For Sc2AlGa (Cmmm), we vary the share of Sc replaced by Hf and calculate the mean nearest-neighbour distance with PBE in GPAW 26.7.0 until it meets 2.950 Å, within 0.002 Å. We can run calculations only at 0, 25, 50, 75 and 100 %.

At 100 %, the first calculation yields 2.965 Å. The first run uses a setting at the end of the available range and gives a value that is too high. Only settings on one side remain, so the next run uses 50 %, which gives 2.955 Å.

The last two runs, joined by a straight line, point to roughly 25 %. At 25 %, the nearest available setting, the result is 2.954 Å. Since the last step did not go far enough, the next run lies beyond it, at 0 %, and gives 2.945 Å. Both neighbouring settings, 0 % and 25 %, miss the tolerance, although their results lie on either side of the target of 2.950 Å. Of the two, 25 % is closer, with 2.954 Å. A linear estimate puts the target at about 14 %.